Searching crystals of space group Cm that contain sulfur for a given minimum direct gap

The question is which of 11 crystals of space group Cm that contain sulfur has a minimum direct gap of 0.68 eV, within 0.04 eV. The minimum direct gap is calculated with PBE+D3(BJ) in VASP, for one candidate at a time. Earlier calculations give the volume per atom for every candidate. They are listed below.

```
candidate,volume per atom (Å³)
Al4Te2SeS,26.686
Al6Te2Se3S,26.331
Zr2SeS3,22.333
Ga5InS6,22.180
Ga4Te2SeS,26.418
In4Te2SeS,31.535
WMoTe3S,22.610
Mo4Te3S5,19.875
AlInS3,20.703
Sn3SeS5,23.077
Sb6Te6Se2S,29.274
```

The choice is guided by earlier results. For crystals of space group Cm that contain sulfur, those with a larger volume per atom mostly show a smaller minimum direct gap.

The search begins with AlInS3, which gives 1.93 eV. This lies above the target. A crystal with a larger volume per atom is tried next: Sb6Te6Se2S, at 29.274 Å³. The result is 0.31 eV. By a linear estimate, the target needs a volume per atom of about 27.316 Å³. Among the remaining crystals, Al4Te2SeS is closest (26.686 Å³). It gives 1.16 eV. No crystal met the target. The search rule and the computed values together suggest a volume per atom of 26.686 Å³ to 29.274 Å³. Every untried candidate lies outside this range. In total, three runs were made. The closest result was 0.31 eV, obtained for Sb6Te6Se2S.